## Searching crystals of space group Cmmm for a chosen maximum zone-centre phonon frequency without LO shift

We looked among 9 crystals of space group Cmmm for one whose maximum zone-centre phonon frequency without LO shift came to 727.7 cm⁻¹, within 20.0 cm⁻¹, calculating one candidate after another with PET-MAD-S 1.6 in UPET. The table below shows the mean nearest-neighbour distance for every candidate, taken from earlier calculations.

```
candidate,mean nearest-neighbour distance (Å)
AlRe2B2,2.1068
TiSiC,1.9656
ZrNbMo2N4,2.2006
La3Pb7,3.3560
HfTiN,2.1290
Ti3TaW4,2.7331
NbBiO4,2.0394
Nb2W2CN3,2.1478
K2YTe2F,2.8297
```

For crystals of space group Cmmm, earlier results suggested that a larger mean nearest-neighbour distance usually meant a lower maximum zone-centre phonon frequency without LO shift, so the search followed that lead. First came ZrNbMo2N4, and its maximum zone-centre phonon frequency without LO shift turned out to be 519.8 cm⁻¹. The value was too low, pointing to a smaller mean nearest-neighbour distance. The next candidate, TiSiC with 1.9656 Å, gave 752.8 cm⁻¹. According to a linear estimate, the target corresponded to a mean nearest-neighbour distance of about 1.9909 Å. The best match left was NbBiO4, at 2.0394 Å, giving 738.4 cm⁻¹. This settled it: NbBiO4 reached 738.4 cm⁻¹, meeting the target of 727.7 cm⁻¹ after three runs.